Of 13 crystals that contain yttrium, I want the one whose maximum zone-centre phonon frequency without LO shift is 555.7 cm⁻¹, within 20.0 cm⁻¹. Calculations with PBEsol in VASP are done for one candidate at a time. The following table shows the volume per atom of the candidates, as obtained in earlier calculations.

| candidate | structure | volume per atom (Å³) |
|---|---|---|
| YNbO4 | P2_1 | 11.752 |
| YGa3N4 | P3m1 | 12.857 |
| YAlO3 | cubic perovskite | 9.939 |
| YScGaInN4 | P2/m | 12.062 |
| YAl2GaO6 | R32 | 9.694 |
| Y3CdN | Pm-3m | 21.673 |
| Cs2KYCl6 | Fm-3m | 34.052 |
| LuY | CsCl type | 29.547 |
| YIn3N4 | R-3m | 12.986 |
| YCuTe2 | P3m1 | 27.050 |
| Y2Se2S | P-6m2 | 28.950 |
| Y3TlP4 | Pm-3m | 22.321 |
| KYSe2 | R-3m | 28.148 |

Earlier results for crystals that contain yttrium show that those with a larger volume per atom mostly have a lower maximum zone-centre phonon frequency without LO shift. This guides the choice of the next candidate.

Starting with YCuTe2, the maximum zone-centre phonon frequency without LO shift is 184.2 cm⁻¹.

That is too low, so the next candidate should have a smaller volume per atom: YIn3N4, with 12.986 Å³. It gives 569.1 cm⁻¹.

The search is complete after two runs, since this crystal is the one that was looked for.